Using the unnamed code with PBEsol, we calculate the shear modulus of 12 crystals of space group Pm that contain nitrogen one at a time until one comes within 3 GPa of 119 GPa. From earlier calculations, we have the following values of volume per atom for the candidates.

| candidate | volume per atom (Å³) |
|---|---|
| AlGaInB5N8 | 8.21 |
| Al2Ga4SbN5 | 13.32 |
| Ga7BN8 | 10.54 |
| Si2SnN4 | 12.02 |
| GaIn3N4 | 14.38 |
| AlIn3N4 | 14.09 |
| MgScGaSnN4 | 13.33 |
| Sc3AlN4 | 12.38 |
| Ta2NbCN2 | 11.48 |
| MgGaInSnN4 | 13.62 |
| Al5B3N8 | 8.68 |
| Sc4GaInN6 | 11.12 |

For crystals of space group Pm that contain nitrogen, a larger volume per atom has mostly gone along with a lower shear modulus in earlier results. That trend guides which candidate to try.

Our first calculation, for Si2SnN4, yields 73 GPa.

That is too low, so we turn to a crystal with a smaller volume per atom: Al5B3N8, whose volume per atom is 8.68 Å³. It gives 133 GPa.

Too high, so a larger volume per atom is called for. The next choice is Ga7BN8, at 10.54 Å³, and it yields 120 GPa.

This crystal fits the target of 119 GPa, which ends the search.